## Picking from crystals with the Heusler structure by bulk modulus

Goal: which of 8 crystals with the Heusler structure has a bulk modulus of 84.37 GPa, within 6.00 GPa? Bulk modulus calculated one candidate at a time, with PET-OMat-S in UPET. Each candidate already has a calculated mean nearest-neighbour distance. The values are below.

| candidate | mean nearest-neighbour distance (Å) |
|---|---|
| Sc2CuAg | 2.9022 |
| Ti2AlMo | 2.7508 |
| MnFe2Ge | 2.4597 |
| AlCu2Ag | 2.6315 |
| KNa2As | 3.2248 |
| V2WMo | 2.6652 |
| V2ReW | 2.6492 |
| TiAl2Ag | 2.7713 |

We pick using a trend seen before in crystals with the Heusler structure. Those with a larger mean nearest-neighbour distance mostly have a lower bulk modulus. The trend is not assumed beyond crystals with the Heusler structure.

First candidate: TiAl2Ag. Bulk modulus: 98.04 GPa.

Too high. Next comes Sc2CuAg, whose mean nearest-neighbour distance is larger at 2.9022 Å. Its result is 81.02 GPa.

This crystal is the one we wanted. Search done after two runs.